**Selecting from crystals of four elements by Young's modulus**

Among 15 crystals of four elements, one with a Young's modulus within 1 GPa of 90 GPa is sought. Calculations with GFN1-xTB in tblite 0.8.0 are run for one candidate at a time. From earlier calculations, the candidates have the following values of the mean nearest-neighbour distance.

| candidate | mean nearest-neighbour distance (Å) |
|---|---|
| Al2Ga2As3P (Fmm2) | 2.4074 |
| MgGa4CdO8 (R3m) | 1.9679 |
| AlGaInP3 (C222_1) | 2.4245 |
| Ga4SbAs2P (Amm2) | 2.4837 |
| AlGa4As4N (R3m) | 2.3355 |
| W2Mo2SeS7 (Cm) | 2.4297 |
| Al3Ga3AsP5 (Cm) | 2.4049 |
| Ga6As3P2N (P31m) | 2.3067 |
| HfTi3CN3 (R3m) | 2.0884 |
| Ga2In3As4P (R3m) | 2.5136 |
| Al2Ga3InAs6 (C222) | 2.4373 |
| Al4As2PN (P-42m) | 2.1892 |
| Ga6As4PN (Cm) | 2.3356 |
| Ga2In5As3P4 (R3m) | 2.5217 |
| SiGe4Sn2Pb (Pm) | 2.5523 |

Among crystals of four elements, a larger mean nearest-neighbour distance has mostly gone with a lower Young's modulus in earlier results, and the search uses this as a guide.

1. A first calculation for Al3Ga3AsP5 yields a Young's modulus of 88 GPa.
2. Too low. The search turns to AlGa4As4N, whose mean nearest-neighbour distance of 2.3355 Å is smaller, and finds 73 GPa.
3. The result for AlGa4As4N moved away from the target, against the rule of thumb, so mean nearest-neighbour distance is not all that counts. The search goes on. With the result too low, Ga6As3P2N follows, having a smaller mean nearest-neighbour distance of 2.3067 Å. It gives 89 GPa.

This is the crystal that was looked for, so the search ends here.